The goal is a density of 8.079 g/cm³ for LiPbN (P4_2/mmc), with a tolerance of 0.030 g/cm³. We vary the pressure and calculate each case with PET-MAD-S 1.6 in UPET. The available settings are limited to 0, 1.5, 3, 4.5 and 6 GPa. Other settings cannot be computed.

The search begins at 0 GPa, and this run gives 7.477 g/cm³. Here the result is too low. Since pressure raises the density, we can tell where to look rather than guess. The next run uses 1.5 GPa, and it yields 7.645 g/cm³. The last two runs define a straight line. It meets the target at about 5.4 GPa, so we take the nearest setting, 6 GPa. The result is 8.100 g/cm³. That value is near enough to the target, so we stop after three runs.